Among 13 crystals of space group Cm, one is wanted with a bulk modulus of 239.9 GPa, give or take 8.0 GPa. The bulk modulus comes from PET-OMAD-S calculations in UPET, run for one candidate at a time. The table below lists the formation energy of each candidate, taken from earlier calculations.

| candidate | formation energy (eV/atom) |
|---|---|
| Zr2WMoN4 | -1.0366 |
| Ga6Sb5P | -0.1388 |
| Zn2Cd2HgSeS4 | -0.5869 |
| AlGa2Sb2As | -0.1835 |
| Hf2TaVC2 | -0.5896 |
| Ge3SnSe4 | -0.2894 |
| Y3Sc2Al3N8 | -1.5519 |
| GaB4P5 | -0.3257 |
| Al7As3P4 | -0.5061 |
| ZrHfTi2Si8 | -0.6844 |
| In5As2P3 | -0.1988 |
| Zn5CdTe2Se3S | -0.5637 |
| ScAl2GaIn2N6 | -0.8616 |

In earlier results for crystals of space group Cm, the ones with a higher formation energy mostly had a lower bulk modulus. This serves as a guide for the search.

The search starts with ZrHfTi2Si8, which gives 131.0 GPa.

Too low. Moving to a lower formation energy, the next choice is Zr2WMoN4 (-1.0366 eV/atom), which yields 282.2 GPa.

A linear estimate based on the last two results gives a formation energy of about -0.9381 eV/atom. Since ScAl2GaIn2N6 is nearest among those left, at -0.8616 eV/atom, it is calculated next and gives 162.1 GPa.

After three runs, the search ends without a match. The results so far and the rule that guided the search point to a formation energy between -1.0366 eV/atom and -0.8616 eV/atom, but none of the untried candidates falls in that range. The closest result was that of Zr2WMoN4, at 282.2 GPa.